## Matching a set density among crystals that contain germanium

The question is which of 12 crystals that contain germanium reaches a density of 12.778 g/cm³, within 0.400 g/cm³. Candidates are calculated one after another using PET-OMAD-S in UPET. The table gives the mean atomic mass of each candidate, known in advance.

| candidate | mean atomic mass (u) |
|---|---|
| Ge7Sn5 (P3) | 92 |
| Na2SrGeS4 (I-42m) | 42 |
| HfTiSiGe (Pmm2) | 82 |
| Ge3PbSe4 (Pm-3m) | 93 |
| NiPd2PtGe4 (Pm) | 95 |
| TaPdGe (P-62m) | 120 |
| Ta2AlGe (Immm) | 115 |
| Ta4GeC3 (P-43m) | 104 |
| Cs2GeSnCl6 (P4/mmm) | 67 |
| SiGe3 (C2/m) | 61 |
| Si5Ge4Sn3C4 (P3m1) | 52 |
| W3Ge4 (I4/mmm) | 120 |

Earlier results for crystals that contain germanium show that those with a higher mean atomic mass mostly have a higher density. This guides the choice.

The search begins with Na2SrGeS4, whose density is 2.941 g/cm³. To raise the result, the next crystal has a higher mean atomic mass: Ta2AlGe, at 115 u. Its calculation gives 11.672 g/cm³. That is below the target, so the next candidate should have a higher mean atomic mass: TaPdGe, whose mean atomic mass is 120 u. It gives 12.860 g/cm³. That matches the target of 12.778 g/cm³ within the tolerance. Search done after three runs.